# Matching a set value of maximum instantaneous d-shell moment in a screen of crystals of four elements

The aim was to identify, among 10 crystals of four elements, a crystal whose maximum instantaneous d-shell moment equals 2.94 μB to within 0.09 μB. Calculations at the PBEsol+DMFT level were run with w2dynamics for one candidate at a time. Structural relaxation had been performed with PBEsol before the calculations reported here. The DMFT results are for the paramagnetic state at 600 K. The table below gives the maximum lasting d-shell moment of each candidate, as obtained in earlier calculations.

```
candidate             max. lasting moment of a d shell (μB)
Ba2FePbO6 (Fm-3m)                                     3.494
MnIn2AgSe4 (I-42m)                                    4.191
ZnFe2Co4Si (P4/mmm)                                   2.534
La2MgMnO6 (R-3)                                       2.913
Zr2HfTiN2 (Amm2)                                      0.072
SrMnSeO6 (P312)                                       2.939
Fe2Ni2Pd5Si (P4/mmm)                                  2.779
MnAlNiIr (Pmmm)                                       3.597
Al7Co3Ni2Pt2 (P2/m)                                   0.384
V4Fe7RhSi4 (P-43m)                                    0.650
```

The selection is guided by earlier results for crystals of four elements, in which a larger maximum lasting d-shell moment mostly went with a larger maximum instantaneous d-shell moment.

The calculations began with MnIn2AgSe4, whose maximum instantaneous d-shell moment came out as 4.25 μB. Since the last result was too high, a candidate with a smaller maximum lasting d-shell moment was taken. For ZnFe2Co4Si (2.534 μB), 2.74 μB was obtained. Drawing a straight line through the previous two results pointed to a maximum lasting d-shell moment of about 2.753 μB. Among those left, Fe2Ni2Pd5Si (2.779 μB) was closest. Its result was 2.91 μB. This crystal meets the tolerance and is recorded as the result of the search, which required three runs.